### Finding the biaxial strain in the (001) plane that gives Sn4PbS5 (I4/mmm) the wanted density

The question is at which biaxial strain in the (001) plane the density of Sn4PbS5 (I4/mmm) reaches 5.90 g/cm³, within 0.02 g/cm³. We answer it with PET-OMAD-S calculations in UPET 0.3.1. We can only run the calculation at a fixed set of settings, namely -1.5, -0.75, 0, +0.75 and +1.5 %.

We start at 0 % and get 5.82 g/cm³.

The current value is too low. It is known that stretching a crystal usually lowers its density. Following that, the next setting is -1.5 %, with a result of 5.98 g/cm³.

A straight line through the last two results hits the target at roughly -0.75 %. The nearest setting to that is -0.75 %, which gives 5.90 g/cm³.

That is within the tolerance, so the search ends here, after three runs.